### Searching crystals that contain nitrogen for a target band gap

The target is a band gap of 1.5 eV, with a tolerance of 0.1 eV. We compute candidates from 10 crystals that contain nitrogen one after the other, using HSEsol in the unnamed code. The structures come from a prior relaxation with PBEsol.

The mean atomic mass is already known for every candidate. The table lists it:

| candidate | structure | mean atomic mass (u) |
|---|---|---|
| BeInN | P2_1/c | 45.9 |
| HfTi3N4 | P4/mmm | 47.3 |
| InN | wurtzite | 64.4 |
| Sn3N4 | I-43d | 58.9 |
| In3AsPN | P3m1 | 77.4 |
| KBeN | Cmce | 20.7 |
| Ho3YN4 | Pm-3m | 80.0 |
| Co4N | Pm-3m | 49.9 |
| BeCuN | P2_1/c | 28.9 |
| Si2Ge3SnN8 | C2 | 36.1 |

Among crystals that contain nitrogen, a higher mean atomic mass has mostly gone together with a smaller band gap in earlier results, and the search makes use of this. For InN, the first candidate, we obtain a band gap of 0.7 eV. This is too low, so we take a crystal with a lower mean atomic mass next: Co4N, whose mean atomic mass is 49.9 u. It gives 0.0 eV. With Co4N we move away from the target despite its mean atomic mass. We keep searching. Since the result is too low, we go to a lower mean atomic mass: BeCuN, at 28.9 u, gives 1.5 eV. This crystal matches the target of 1.5 eV, and the search stops after three runs.